Calculations with PBE in GPAW search 9 crystals of space group I4_1/a for a volume per atom of 17.26 Å³, within 0.30 Å³. One candidate is calculated at a time.

Each candidate's mean atomic mass is known beforehand, as listed below.

```
candidate,mean atomic mass (u)
LuVO4,48
ZrGeO4,38
RbReO4,56
HfGeO4,53
ZrTiO4,34
BaWO4,64
CaMoO4,33
ZrHfO4,56
AgReO4,60
```

Earlier results for crystals of space group I4_1/a show that those with a higher mean atomic mass mostly have a larger volume per atom. This trend guided the choice of candidates. The search starts with LuVO4. The result is 11.69 Å³. This falls short of the target. AgReO4 is chosen next, since its mean atomic mass of 60 u is higher. The result is 14.98 Å³. This lies below the target. A higher mean atomic mass is needed. BaWO4 has 64 u and gives 17.44 Å³. The crystal meets the condition. The search took three runs.